Aim: find which of 11 crystals of space group R-3m that contain carbon has a quasiparticle mass enhancement of 1.10, within 0.01. The quasiparticle mass enhancement is calculated with PBEsol+DMFT in w2dynamics 1.1.5 on the bands of Quantum ESPRESSO 7.5, one candidate at a time. The crystal structures were relaxed beforehand with r2SCAN, a different method. DMFT describes the paramagnet at 600 K. Earlier calculations give the maximum instantaneous d-shell moment of each candidate. The table lists them.

```
candidate  max. instantaneous moment of a d shell (μB)
NbVC2                                            1.752
Nb2AlC                                           1.697
TaVC2                                            1.764
V2GaC                                            1.800
TaNbC2                                           1.656
ScNbC2                                           1.627
Fe4C3O                                           2.131
ZrNbC2                                           1.645
TiNbC2                                           1.646
V2AlC                                            1.802
Zr2Mo2C3N                                        1.773
```

Earlier data on crystals of space group R-3m that contain carbon: maximum instantaneous d-shell moment and quasiparticle mass enhancement mostly rise together. So a larger maximum instantaneous d-shell moment points to a larger quasiparticle mass enhancement. This guides the selection. Fe4C3O is calculated first. The quasiparticle mass enhancement is 2.57. This is too high. The next choice is ZrNbC2, whose maximum instantaneous d-shell moment is smaller, at 1.645 μB. It gives 1.04. A straight line through the last two results puts the target at a maximum instantaneous d-shell moment of about 1.664 μB. Closest among those left is TaNbC2 (1.656 μB), which gives 1.04. The last result is too low, so the search moves to a larger maximum instantaneous d-shell moment. Nb2AlC (1.697 μB) gives 1.08. A straight line through the last two results puts the target at a maximum instantaneous d-shell moment of about 1.718 μB. Of the candidates left, NbVC2 comes nearest with 1.752 μB, and it gives 1.17. Status after five runs: no crystal found. The wanted maximum instantaneous d-shell moment lies between 1.697 μB and 1.752 μB, according to the data and the search rule. No candidate left to try has a maximum instantaneous d-shell moment in this window. The closest result came from Nb2AlC (1.08).